The question here is at which strain along [001] under uniaxial stress the volume per atom of InAlSb2 (P-4m2) reaches 31.772 Å³, within 0.010 Å³, and we answer it with PET-MAD-S 1.6+D3(BJ) calculations in UPET. Only the settings 0, +0.8, +1.6 and +2.4 % are available for runs, so the search is limited to these.

Starting from 0 %, the result is 31.608 Å³. Our current value is too low. Physics points the way here: stretching a crystal usually gives it more volume. Following that, we moved to +1.6 % and obtained 31.742 Å³. The change was in the right direction but not large enough, so the next run at +2.4 % goes further and gives 31.813 Å³. The search ends without a setting that meets the tolerance. The target of 31.772 Å³ lies between the results for the neighbouring settings +1.6 % and +2.4 %, but neither comes close enough. The nearer of the two is +1.6 %, with 31.742 Å³, and a straight line between the two results reaches the target at about +1.94 %.

Taken together, the calculations above make up the following sequence of runs.

```
strain (%)	volume per atom (Å³)
0	31.608
1.6	31.742
2.4	31.813
```